At which share of I replaced by Cl does the volume per atom of Cs2SnI6 (Fm-3m) come to 48.34 Å³, within 0.70 Å³? This is answered with calculations in UPET, using PET-OMat-S. The available settings are limited to 0, 33.3, 50, 83.3 and 100 %.

The first run is at 50 %. It gives 42.75 Å³.

The value so far is too low. The direction of change is not yet known. A run at 100 % is made to find it. It gives 34.59 Å³.

Drawing a straight line through the last two results gives about 16 % for the target. The nearest setting available is 0 %. It yields 48.71 Å³.

The result falls inside the tolerance. The search is complete.